### Progress on finding a wanted density of states near the Fermi level among crystals of space group P31m

Which of 12 crystals of space group P31m has a density of states near the Fermi level of 0.43 states/eV per atom, within 0.01 states/eV per atom? We calculate the density of states near the Fermi level one candidate at a time with PBEsol in VASP. The candidates and their mean nearest-neighbour distances, known from earlier calculations, appear in the table.

```json
[
  {"candidate": "Pt3TeSe5", "mean nearest-neighbour distance (Å)": 2.5364},
  {"candidate": "TiOsSb", "mean nearest-neighbour distance (Å)": 2.5476},
  {"candidate": "Pt6Si2Ge", "mean nearest-neighbour distance (Å)": 2.4311},
  {"candidate": "HfMoC", "mean nearest-neighbour distance (Å)": 2.1562},
  {"candidate": "AlMoC", "mean nearest-neighbour distance (Å)": 2.0654},
  {"candidate": "TiTaN", "mean nearest-neighbour distance (Å)": 2.0983},
  {"candidate": "TiMoC", "mean nearest-neighbour distance (Å)": 2.0940},
  {"candidate": "Pd3TeSe5", "mean nearest-neighbour distance (Å)": 2.5342},
  {"candidate": "HfTaN", "mean nearest-neighbour distance (Å)": 2.1772},
  {"candidate": "ZrMoC", "mean nearest-neighbour distance (Å)": 2.1638},
  {"candidate": "TaNbN", "mean nearest-neighbour distance (Å)": 2.1404},
  {"candidate": "PtBi2", "mean nearest-neighbour distance (Å)": 2.7871}
]
```

Among crystals of space group P31m, a larger mean nearest-neighbour distance mostly goes with a lower density of states near the Fermi level, according to earlier results. The search uses this to pick candidates.

Our first calculation, for TaNbN, yields a density of states near the Fermi level of 0.36 states/eV per atom.

We are below the target and move to a smaller mean nearest-neighbour distance: AlMoC, at 2.0654 Å, yields 0.65 states/eV per atom.

A linear estimate from the last two results suggests a mean nearest-neighbour distance of roughly 2.1223 Å. The closest remaining candidate is TiTaN, with 2.0983 Å, whose calculation yielded 0.43 states/eV per atom.

The result identifies this crystal as the one sought, which completes the search.